The band gap of 15 crystals of space group R3 is calculated one by one with revPBE in GPAW until one comes to 1.48 eV within 0.20 eV. The geometries were relaxed with PBE prior to these calculations.

For every candidate the mean atomic mass is available beforehand:

```
candidate   mean atomic mass (u)
NaLiHfWO6                   48.8
LaYCr2O6                    42.8
Li2NbBiO6                   41.2
Li5AuCl6                    37.0
Li2NbSbO6                   32.5
Sc3GaO6                     30.1
Mn3FeSi4                    41.6
FeRe3Si4                    90.9
Li2HfWO6                    47.2
Li2TaPO6                    32.2
KLiNb2O6                    32.8
Li7TaO6                     23.3
MgCdSiGeO6                  33.3
ScAlGaInO6                  35.2
Co4Si3Ge                    49.1
```

Among crystals of space group R3, a higher mean atomic mass has mostly gone with a smaller band gap in earlier results. The choice of the next candidate relies on this, within crystals of space group R3 only.

A first calculation for Sc3GaO6 yields 4.28 eV.

The result exceeds the target. Next is Co4Si3Ge, whose mean atomic mass is higher at 49.1 u, and it gives 0.00 eV.

The last two results, joined by a straight line, point to a mean atomic mass of about 42.5 u. Of the remaining crystals, LaYCr2O6 (42.8 u) is nearest, with 1.55 eV.

LaYCr2O6 comes out at 1.55 eV, within tolerance, and the search ends after three runs.